This search asks which biaxial strain in the (10-10) plane gives MgCdS2 (P3m1) a band gap of 2.349 eV, with a tolerance of 0.009 eV. The answer comes from a series of calculations with MS1 in VASP 6.6.1. Only -1, 0, +1 and +2 % are available as settings for the runs, and any answer must be chosen from among them.

A first run at −1 % gives us 2.522 eV. Since the first run sat at the edge of the available settings and its value was too high, all remaining candidates lie on one side. Of these, +1 % comes next, and it gives 2.437 eV. Since the direction was right but the distance too small, the next run is at +2 %, which yields 2.350 eV. The result lies within the tolerance, which means the search is finished. Reaching 2.349 eV took three runs.